## Finding the strain along [0001] under uniaxial stress that gives Ta2NbCo8Mo (P3m1) a chosen uniaxial stress

At which strain along [0001] under uniaxial stress does the uniaxial stress of Ta2NbCo8Mo (P3m1) reach -4.901 GPa, within 0.500 GPa? We answer this with PBE calculations in VASP 6.6.1. The setting must come from the list -1.6, -0.8, +0.8 and +1.6 %, as these are the only values at which a run is possible.

At -0.8 %, the starting point, the calculation yields -2.499 GPa. The value so far is too high. Since more stretching needs more tensile stress, the next run moves to -1.6 %, which gives -5.109 GPa. With this value inside the tolerance, the search stops. It takes two runs in all.